# Selection of a crystal by band gap from crystals of space group Cc

We screen 12 crystals of space group Cc for a band gap of 1.99 eV, within 0.08 eV, calculating one candidate after another with HSE06@PBE in GPAW 26.7.0. The calculations use structures relaxed with PBE.

The mean atomic mass of each candidate is already known:

| candidate | mean atomic mass (u) |
|---|---|
| BiSbTe3 | 142.71 |
| Ga3AsP2 | 57.67 |
| Cd3TeSeS | 95.98 |
| BaSeS | 82.79 |
| In2S3 | 65.16 |
| ZrSi2N4 | 29.06 |
| GaIn2P3 | 65.38 |
| AlGaInP3 | 50.74 |
| Al4As3P | 45.46 |
| LiAsSe2 | 59.95 |
| SbPO5 | 33.25 |
| SiC2N4 | 15.45 |

The choice is guided by earlier results for crystals of space group Cc: where the mean atomic mass is higher, the band gap is mostly smaller.

The first candidate is Cd3TeSeS, with a band gap of 1.27 eV. The value is below the target. A candidate with a lower mean atomic mass, GaIn2P3 at 65.38 u, gives 1.48 eV. The result is too low. Next is Al4As3P, whose mean atomic mass is lower (45.46 u), giving 2.12 eV. By a straight line through the two latest results, the target lies near a mean atomic mass of 49.51 u. AlGaInP3, at 50.74 u, is nearest and gives 2.34 eV. With AlGaInP3, the result moved away from the target despite its mean atomic mass. The mean atomic mass is thus only a partial guide, and the search proceeds. Since the value exceeds the target, In2S3 follows, with a higher mean atomic mass (65.16 u) and a result of 1.94 eV. This lies within tolerance, so this crystal is the one sought.